The target is a formation energy of −2.2574 eV/atom with a tolerance of 0.0800 eV/atom, among 10 crystals of space group R-3m. Calculations use MACE-MPA-0+D3(BJ) in MACE, one candidate at a time.

Known values of mean atomic mass for all candidates:

| candidate | mean atomic mass (u) |
|---|---|
| Rb2CdSeSO6 | 44.58 |
| MgZnO2 | 30.42 |
| Zn3CdO4 | 46.57 |
| La2GeCl2 | 84.27 |
| NaYO2 | 35.97 |
| LiTaN2 | 53.98 |
| La2GeI2 | 120.85 |
| ScInN2 | 46.95 |
| ScZn2Ga3O8 | 36.63 |
| Ba2MgB2O6 | 37.87 |

Earlier calculations on crystals of space group R-3m show mean atomic masses and formation energies rising mostly together: a higher mean atomic mass tends to come with a higher formation energy. The search relies on this.

1. We begin with Rb2CdSeSO6. Its formation energy comes out as −1.6247 eV/atom.
2. The result lies above the target. A crystal with a lower mean atomic mass comes next, MgZnO2 (30.42 u), and gives −2.2272 eV/atom.

The result meets the target, so this crystal ends the search.